Our goal is an effective hole mass of 0.579 mₑ, within 0.040 mₑ, and the candidates are 11 crystals that contain boron. Each is calculated separately with r2SCAN+rVV10 using the unnamed code. The table below lists, for each candidate, the band gap obtained in earlier calculations.

\begin{tabular}{lrr}
\hline
candidate & structure & band gap (eV) \\
\hline
YAlBN3 & P3m1 & 1.922 \\
AlB3N4 & C2/m & 3.053 \\
AlB2N3 & Fmm2 & 3.382 \\
Sc6BN7 & C2/m & 0.479 \\
AgBP2S6 & C2 & 1.309 \\
Al3B5P2N6 & P3m1 & 0.359 \\
Sc4BN5 & C2/m & 0.509 \\
BN & R3m & 4.611 \\
BAs & zinc blende & 1.336 \\
BSb & zinc blende & 0.819 \\
AlBN2 & Pmm2 & 3.194 \\
\hline
\end{tabular}

The choice of candidates is guided by what earlier results show for crystals that contain boron, namely that those with a larger band gap mostly have a larger effective hole mass.

The first candidate is AlB2N3, and its effective hole mass comes out as 1.101 mₑ. Because the last value is too high, the next candidate should have a smaller band gap. YAlBN3, at 1.922 eV, is chosen and yields 0.920 mₑ. Being above the target, the result points toward a smaller band gap, so we calculate BSb (0.819 eV) and find 0.194 mₑ. The linear estimate based on the two most recent results is a band gap of about 1.404 eV. BAs comes closest among the remaining crystals, at 1.336 eV, and gives 0.218 mₑ. At this point the search comes to an end without finding the crystal it was after. Both the guiding rule and the earlier results indicate a band gap between 1.336 eV and 1.922 eV, but among the candidates not yet tried there is none whose band gap lies between these bounds. The closest of the computed values was that of YAlBN3, namely 0.920 mₑ.